Question: at which biaxial strain in the (010) plane does the band gap of Al2InP3 (Pmm2) reach 2.11 eV, within 0.03 eV? The answer is obtained from HSE06@PBE calculations in GPAW. The calculations used structures previously relaxed with PBE. Calculations are available only at -3.6, -2.4, -1.2 and 0 %.

Run 1: -3.6 %, result 1.65 eV. The value from the first run, taken at the outermost setting, was too low. This left one side of the range open, and -2.4 % was tried next, with the result 1.91 eV.

The straight line through the previous two results meets the target at roughly -1.5 %, so the next run is at -1.2 %, the closest setting available. It gives 2.10 eV. This satisfies the tolerance for the target value 2.11 eV, and the search ends after three runs.